Among 8 crystals of two elements, we want one whose minimum direct gap is 1.238 eV, within 0.070 eV. The minimum direct gap comes from mBEEF calculations in VASP, one crystal at a time. Before these calculations, the structures were relaxed with a different method, r2SCAN+D3(BJ).

The mean atomic mass of each candidate is already known. It is listed below.

| candidate | structure | mean atomic mass (u) |
|---|---|---|
| SiSe2 | CdI2 type | 62 |
| InSe | R3m | 97 |
| WSe2 | P6_3/mmc | 114 |
| SiO2 | CdI2 type | 20 |
| Sb2S3 | Pnma | 68 |
| SiS2 | CdI2 type | 31 |
| GaSe | R3m | 74 |
| AlSe | R3m | 53 |

For crystals of two elements, earlier results show that a higher mean atomic mass mostly goes with a smaller minimum direct gap. We use this to pick the next candidate. The first candidate is AlSe. The calculation gives 2.942 eV. The result is too high. Next comes a crystal with a higher mean atomic mass. We take GaSe (74 u) and get 1.562 eV. The result is too high, so we go to a higher mean atomic mass. The next candidate is InSe (mean atomic mass 97 u). We get 0.913 eV. The target was 1.238 eV. Based on the results and the rule behind the search, the mean atomic mass of the wanted crystal should lie between 74 u and 97 u. No candidate left to try has a mean atomic mass there. The nearest value came from GaSe: 1.562 eV.